The target is a formation energy of -2.31 eV/atom for Al4CO4 (Cmc2_1), within 0.05 eV/atom. We calculate with PBEsol in SIESTA 5.4.2 to locate the share of Al replaced by Ga that gives it. Runs are available at 0, 37.5, 50, 87.5 and 100 % and at no other setting.

A first calculation at 37.5 % gives -1.97 eV/atom.
Too high so far. Lacking a direction from a single run, we calculate at 0 % and obtain -2.31 eV/atom.
This falls inside the tolerance, and no further run is needed.